Matching a wanted transverse speed of sound across crystals of space group I-42d

Which of 12 crystals of space group I-42d has a transverse speed of sound of 2.2 km/s, within 0.1 km/s? We calculate the transverse speed of sound for one candidate at a time, with PBEsol in SIESTA 5.4.2.

Earlier work gives us the mean nearest-neighbour distance for all candidates. The table collects them.

| candidate | mean nearest-neighbour distance (Å) |
|---|---|
| GeS2 | 2.26 |
| Ga2SiS | 2.40 |
| CdSnAs2 | 2.65 |
| Cd2SeS | 2.54 |
| MgSiAs2 | 2.44 |
| LiInS2 | 2.44 |
| SnS2 | 2.44 |
| MgGeBi2 | 2.79 |
| LiInSe2 | 2.55 |
| Ga2GeSe | 2.47 |
| MgGeP2 | 2.40 |
| LiInTe2 | 2.76 |

Earlier data on crystals of space group I-42d show a trend. Those with a larger mean nearest-neighbour distance mostly have a lower transverse speed of sound. We let this trend guide the search.

The first candidate is Ga2SiS. Its transverse speed of sound comes out as 3.0 km/s. Above the target. Next comes CdSnAs2, with a larger mean nearest-neighbour distance of 2.65 Å. It gives 2.0 km/s. The last two results give a linear estimate: a mean nearest-neighbour distance of about 2.60 Å. We take LiInSe2, at 2.55 Å, as the nearest remaining candidate. It gives 1.7 km/s. Here the guide does not hold. LiInSe2 moves away from the target, so the mean nearest-neighbour distance is not the whole story. We go on. We need a higher value, so we move to a smaller mean nearest-neighbour distance. LiInS2 has 2.44 Å and gives 2.2 km/s. This is within the tolerance of the target, and the search stops after four runs.